Problem: which of 12 crystals of space group R3m that contain tellurium has a band gap of 1.1 eV, within 0.1 eV? I calculate the band gap with PBEsol in VASP, one candidate at a time.

Known in advance is the mean atomic mass of each candidate, as follows.

| candidate | mean atomic mass (u) |
|---|---|
| Zn5Te4S | 86.94 |
| Zn5Te2S3 | 67.83 |
| Cd8TeSe4S3 | 89.93 |
| CuTeCN | 54.29 |
| ZnAlSbTe | 85.43 |
| Mg5TeSeS3 | 42.43 |
| NiTe | 93.15 |
| K2TeBr3Cl3 | 61.32 |
| Zn4HgTe2Se2S | 90.73 |
| Zn4PbTe5 | 110.67 |
| Cd3HgTe3S | 119.08 |
| Pb5Te2SeS2 | 143.43 |

In earlier results for crystals of space group R3m that contain tellurium, the band gap is mostly smaller when the mean atomic mass is higher. This tells me which candidate to try. I start with Pb5Te2SeS2, whose band gap comes out as 0.7 eV. The result is below the target. Next I try Zn4PbTe5, whose mean atomic mass is lower (110.67 u), and obtain 0.6 eV. Contrary to the rule of thumb, Zn4PbTe5 brings me further from the target. I note that the mean atomic mass is not all that counts and carry on. To bring the value up I need a lower mean atomic mass, so I calculate Zn5Te4S (86.94 u) and find 0.5 eV. This is against the rule of thumb: Zn5Te4S lies further from the target. Other factors besides the mean atomic mass matter, so I keep searching. Since that falls short, I pick K2TeBr3Cl3, with the lower mean atomic mass of 61.32 u. Its result is 2.1 eV. A straight line through the last two results puts the target at a mean atomic mass of about 77.33 u. Of the crystals left, ZnAlSbTe comes nearest (85.43 u), and it gives 1.1 eV. That matches the target of 1.1 eV within the tolerance, so I stop here.